For Zr (hcp), the aim is a shortest interatomic distance of 3.10 Å, within 0.01 Å, and the quantity to be varied is the isotropic strain. The calculations were carried out at the LDA level in the unnamed plane-wave code. Calculations are, however, available only at -2.5, -1, 0, +0.5 and +1 %, so the answer must be drawn from these settings alone.

A first calculation at 0 % produces 3.13 Å.

−2.5 % is the setting taken next. The reasoning is straightforward: the value is at present too high, and stretching the lattice lengthens the bonds. At −2.5 % the calculation gives 3.05 Å.

On a linear estimate, the target should be met at approximately −0.94 %. The closest setting on offer is −1 %, and there the result is 3.10 Å.

With the target met to within the tolerance, nothing further is required.